Out of 14 crystals that contain oxygen, the goal is one with a net spin moment per atom of 0.239 μB, within 0.020 μB. Candidates are calculated one after another with WC in GPAW 26.7.0. The crystal structures were relaxed beforehand with PBEsol, not with the method used for these values.

Here are the densities of states near the Fermi level of the candidates, taken from calculations done before:

| candidate | structure | DOS within 0.2 eV of the Fermi level (states/eV per atom) |
|---|---|---|
| LaFeO3 | R-3c | 0.553 |
| Ba2RuSnO6 | Fm-3m | 0.451 |
| Ti3InO6 | R3 | 0.555 |
| TiCoO3 | R-3 | 0.624 |
| Sr2CuTeO6 | Fm-3m | 0.320 |
| Sr2TiReO6 | Fm-3m | 0.412 |
| TiAlSb2O6 | Pmm2 | 0.196 |
| RuSnPb2O6 | C2/m | 0.446 |
| Ce2AuO4 | I4/mmm | 1.686 |
| MoTeO4 | Cmmm | 0.301 |
| V2SeO2 | I4_1md | 0.804 |
| LiNiO2 | R-3m | 0.594 |
| VPb2SbO6 | Amm2 | 0.294 |
| LiFeO2 | I4_1/amd | 0.659 |

For crystals that contain oxygen, previous results suggest that the density of states near the Fermi level and the net spin moment per atom tend to rise together. So a candidate with a higher density of states near the Fermi level is likely to have a larger net spin moment per atom as well.

For LiFeO2, the first one tried, the net spin moment per atom is 0.706 μB.

We are above the target, so I chose VPb2SbO6, which has a lower density of states near the Fermi level (0.294 states/eV per atom). The calculation gives 0.143 μB.

The linear estimate through the last two runs is a density of states near the Fermi level near 0.356 states/eV per atom. The best match left is Sr2CuTeO6, with 0.320 states/eV per atom, giving 0.000 μB.

With Sr2CuTeO6 the value went the wrong way, which shows that the density of states near the Fermi level is not the only factor. To bring the value up, the next candidate needs a higher density of states near the Fermi level. That is LiNiO2, with 0.594 states/eV per atom, which gives 0.250 μB.

So this crystal is the one, found after four runs.